# Identifying a crystal with a prescribed volume per atom among crystals of space group R3m

The question considered here is which of 12 crystals of space group R3m reaches a volume per atom of 29.79 Å³ to within 0.40 Å³. Calculations in GPAW with r2SCAN+D3(BJ) address it, candidate by candidate.

The following table lists the known mean atomic mass of each candidate.

| candidate | mean atomic mass (u) |
|---|---|
| TiSeS | 52.97 |
| AlGaSbAs | 73.35 |
| InSe | 96.90 |
| AlInSbAs | 84.62 |
| GaInS2 | 62.17 |
| PtTeS | 118.25 |
| GaAuTeSe | 118.32 |
| AlBAs2 | 46.91 |
| GaInAs2 | 83.60 |
| AlBSbAs | 58.62 |
| Mg2SbI | 74.32 |
| WTeS | 114.50 |

Among crystals of space group R3m, a higher mean atomic mass has generally been found to accompany a larger volume per atom in earlier results. The selection of candidates is guided accordingly. As the first candidate, Mg2SbI is calculated, yielding a volume per atom of 35.41 Å³. The result is above the target, which points to a crystal with a lower mean atomic mass. For AlBAs2, with a mean atomic mass of 46.91 u, the value obtained is 18.09 Å³. Linear estimation from the two latest results indicates a mean atomic mass of about 65.43 u. Of those remaining, GaInS2 (62.17 u) is the nearest, and it gives 23.74 Å³. Since the result falls short of the target, the next candidate is chosen with a higher mean atomic mass. This is AlGaSbAs, with a mean atomic mass of 73.35 u, and its calculation yields 25.44 Å³. The search ends here without success. On the basis of the results so far and the rule that directed the search, the wanted crystal would have a mean atomic mass between 73.35 u and 74.32 u. Among the candidates not yet tried, none lies in this interval. The closest value reached was AlGaSbAs's, 25.44 Å³.